Which of 10 crystals that contain iridium has a density of states near the Fermi level of 0.210 states/eV per atom, to within 0.040 states/eV per atom? The density of states near the Fermi level is calculated for one candidate after another with PBE in FLEUR. As input, the calculations used structures previously relaxed with PBEsol. Below, each candidate is listed with its known mean atomic mass.

```
candidate	structure	mean atomic mass (u)
NiAgIr2	P3m1	138
Cu5Ir3	Cmm2	112
AlIr2W	Heusler	149
NiIr3Si2Ge2	Pm	105
ScZrIr4	F-43m	151
YIr2	cubic Laves	158
LaIr2Si2	I4/mmm	116
HfIr3	Cu3Au type	189
AlIr2Si2	P-3m1	94
TaIrRuGe	P4mm	137
```

Earlier results for crystals that contain iridium show that those with a higher mean atomic mass mostly have a higher density of states near the Fermi level. This guides the choice among the candidates.

1. A first calculation on YIr2 yields 0.596 states/eV per atom.
2. Since the result is above the target, TaIrRuGe is chosen next for its lower mean atomic mass of 137 u. Its result is 0.510 states/eV per atom.
3. Too high. Next is Cu5Ir3, whose mean atomic mass of 112 u is lower, with a result of 0.697 states/eV per atom.
4. Against the rule of thumb, Cu5Ir3 lands further from the target, which shows that mean atomic mass alone does not decide. The search continues. Since the result is too high, AlIr2Si2 is chosen next for its lower mean atomic mass of 94 u, and it gives 0.206 states/eV per atom.

That matches 0.210 states/eV per atom closely enough, so the search stops after four runs.